For Si5Ge4C (Imm2), the lattice parameter b should come to 19.70 Å, within 0.07 Å, and the task is to find the share of Si replaced by Sn that does this. Calculations are made with PBEsol in the unnamed plane-wave code. For reference, the settings that can be run are 0, 40, 60, 80 and 100 %. Values in between cannot be computed directly.

First run: at 100 %, the value is 20.94 Å. The starting point was the extreme setting, and the value it produced was too high. Because no setting lies further out, the remaining candidates are all on one side. Running 80 % gives 20.77 Å.

That moved toward the target without reaching it. Going further, to 60 %, gives 19.91 Å. The direction was right, the step too short. At 40 % the value is 19.74 Å. That is close enough to the target of 19.70 Å, and the search stops after four runs.

The table below lists all runs described above, in the order in which they were made.

```
share replaced (%)  b (Å)
100                 20.94
80                  20.77
60                  19.91
40                  19.74
```